### A search of crystals of two elements for a specified longitudinal speed of sound

We sought, among 12 crystals of two elements, a crystal with a longitudinal speed of sound of 11.93 km/s to within 0.30 km/s. Candidates were calculated one after another with PBE+D4 using CP2K 2026.2.

As a starting point, the table below lists the volume per atom of each candidate as obtained in earlier calculations.

\begin{tabular}{lrr}
\hline
candidate & structure & volume per atom (Å³) \\
\hline
Li2S & antifluorite & 14.930 \\
SiC & R-3m & 10.854 \\
Li2Se & antifluorite & 17.463 \\
SiC & wurtzite & 10.260 \\
InAs & Immm & 23.025 \\
GaSb & zinc blende & 28.872 \\
BP & wurtzite & 11.360 \\
InP & wurtzite & 25.768 \\
GaP & rock salt & 16.570 \\
AlSb & zinc blende & 29.218 \\
CdS & zinc blende & 25.579 \\
CdSe & zinc blende & 28.883 \\
\hline
\end{tabular}

For crystals of two elements, earlier results indicate that the longitudinal speed of sound is mostly lower where the volume per atom is larger. The search made use of this relation.

The first candidate, Li2Se, gives a longitudinal speed of sound of 5.03 km/s. To raise the result, we selected a crystal with a smaller volume per atom: SiC (wurtzite), at 10.260 Å³. Its calculation yields 12.17 km/s. As this value matches the target within the tolerance, the search ends with this crystal, after two runs in total.